The pressure is sought at which LiNbS2 (P6_3/mmc) has a volume per atom of 14.27 Å³ (tolerance 0.06 Å³). Runs are done with PBEsol in GPAW 26.7.0. No settings other than 0, 2, 4 and 8 GPa can be run.

Run 1 at 0 GPa: 15.43 Å³. Status: the value is too high. It is known that pressure lowers the volume per atom. Setting 4 GPa lies on the side this indicates, and its result is 14.80 Å³. A straight line through the last two runs reaches the target at about 7.4 GPa. The nearest available setting, 8 GPa, gives 14.29 Å³. This agrees with the target within tolerance, which ends the search.